To find the share of P replaced by As that brings the lattice parameter a of CaAgP (P-62m) to 7.2757 Å within 0.0100 Å, a series of PET-OMat-S calculations was run in UPET 0.3.1. Calculations are, however, available only at 0, 33.3, 66.7, 83.3 and 100 %, so the answer must be drawn from these settings alone.

A first calculation at 66.7 % produces 7.2077 Å.

This is too low, and a single run does not show in which direction to proceed, so a second run is made at 100 %. It gives 7.2724 Å.

The search ends at 100 %, which gives 7.2724 Å and thus meets the target of 7.2757 Å. It required two runs.